### Setting biaxial strain in the (11-20) plane so that AuSn (NiAs type) has the wanted volume per atom

At which biaxial strain in the (11-20) plane does the volume per atom of AuSn (NiAs type) reach 22.7 Å³, within 0.1 Å³? We answer this with PET-MAD-S 1.6 calculations in UPET. We can only run the calculations at -4.5, -3, -1.5 and 0 %.

The first run, at 0 %, gives 23.0 Å³.

The current value is too high. From physics, stretching a crystal usually gives it more volume. That points us to -3 %, and the run gives 22.4 Å³.

Following a straight line through the two latest results, the target should lie near -1.5 %. The run at -1.5 %, the nearest setting, gives 22.7 Å³.

The result matches the target within the tolerance, so we stop here.